Finding the right pressure for a chosen band gap in AlIn5N6 (Cm)

We look for the pressure that gives AlIn5N6 (Cm) a band gap of 1.015 eV, within 0.010 eV. Each run is a GLLB-SC calculation in GPAW. These calculations start from structures that were already relaxed with PBEsol. Runs were possible at a fixed set of settings only. These were 0, 2.5, 5, 7.5 and 10 GPa.

At 2.5 GPa, the calculation gives 0.948 eV. The result is below the target. We need a second point to learn the direction. At 7.5 GPa, we get 1.069 eV.

Fitting a straight line to the last two runs gives about 5.3 GPa. So the next run is at 5 GPa. It gives 1.010 eV. That is within the tolerance, and the search ends.